### Matching a target density in SiO2 (Pna2_1) by varying the strain along [001] under uniaxial stress

The strain along [001] under uniaxial stress is sought at which the density of SiO2 (Pna2_1) reaches 2.154 g/cm³, within 0.006 g/cm³. This is answered by calculations with MACE-MPA-0 in MACE 0.3.16. Runs are possible only at -3, -1.5, 0, +1.5 and +3 %.

First, 0 % is tried. It gives 2.121 g/cm³. The present value is too low. The side to search is set by a known relation: stretching a crystal usually lowers its density. Accordingly -3 % is used. It yields 2.182 g/cm³. From a linear estimate, the target is expected near -1.6 %. So -1.5 % is used, as the closest setting. The result is 2.151 g/cm³. This lies within the tolerance of the target. The search is finished after three runs.

A summary of every run is given in the following table, in the order of calculation.

```
strain (%)  density (g/cm³)
0                     2.121
-3                    2.182
-1.5                  2.151
```